Question for this entry: at which biaxial strain in the (001) plane does the density of CsPbCl3 (cubic perovskite) come to 4.26 g/cm³ (within 0.01 g/cm³)? I answer it with vdW-DF-C09 runs in SIESTA. I can only run the calculations at -1, -0.5, 0, +0.5 and +1 %.

Starting at 0 %, I get 4.19 g/cm³. So far the result is too low. I know that stretching a crystal usually lowers its density, so the next setting to try was −1 %. It gave 4.26 g/cm³. Good enough: the result is within tolerance, and I made two runs in total.